Searching films with (100) faces for a given ionisation energy

The question: which of 10 films with (100) faces has an ionisation energy of 8.46 eV, within 0.10 eV? We calculate the ionisation energy with r2SCAN in VASP, one candidate at a time. The geometries come from an earlier relaxation with PBE.

For reference, these are the band gaps of the candidates from earlier calculations.

```
candidate      crystal structure                    film  band gap (eV)
Cd3TeSeS(100)               Imm2                   6.6 Å            1.6
SnO2(100)                 rutile                   4.8 Å            2.2
Mg5CdO6(100)                C2/m                   4.6 Å            0.3
TiO2(100)                      –   9 Å, O at the surface            2.8
Bi2Se3(100)                 Pnma                   5.8 Å            1.3
AgInTe2(100)             P-42_1m                  11.0 Å            0.6
Zr3Se2O4(100)                  –  7 Å, Se at the surface            0.5
YCrO3(100)                  Pnma                   5.6 Å            1.3
Sn4PbSe5(100)             I4/mmm                   4.3 Å            1.5
ZnSnO3(100)                 C2/m                  12.6 Å            1.1
```

The choice is guided by earlier results for films with (100) faces, in which those with a larger band gap mostly have a higher ionisation energy.

Our first calculation, for Mg5CdO6(100), gives 3.78 eV. Below the target, so we choose SnO2(100), whose band gap of 2.2 eV is larger, and obtain 8.43 eV. That is within the tolerance, so the search is over.